Among 10 crystals of space group Pm that contain selenium, we seek a band gap of 1.00 eV, within 0.04 eV. Each trial is one PBE calculation in Quantum ESPRESSO.

Below, formation energy for each candidate, taken from earlier calculations.

| candidate | formation energy (eV/atom) |
|---|---|
| Cd2Hg6Te6SeS | −0.224 |
| Zn2Hg2Te2SeS | −0.310 |
| Zn4Te2SeS | −0.555 |
| MgZnCd2Se4 | −0.781 |
| Zn7HgSe8 | −0.625 |
| Hg4TeSe2S | −0.144 |
| TaNbSe5 | −0.399 |
| Cd4TeSe2S | −0.558 |
| Zn3Cd3Te2Se2S2 | −0.578 |
| Ca4Se3SO12 | −1.933 |

For crystals of space group Pm that contain selenium, earlier results show that those with a higher formation energy mostly have a smaller band gap, so the choice follows formation energy. First, Zn4Te2SeS. Its band gap comes out as 0.37 eV. To bring the value up, we choose a lower formation energy. MgZnCd2Se4 has −0.781 eV/atom and gives 0.98 eV. Its value matches 1.00 eV within the tolerance, so this is the crystal looked for.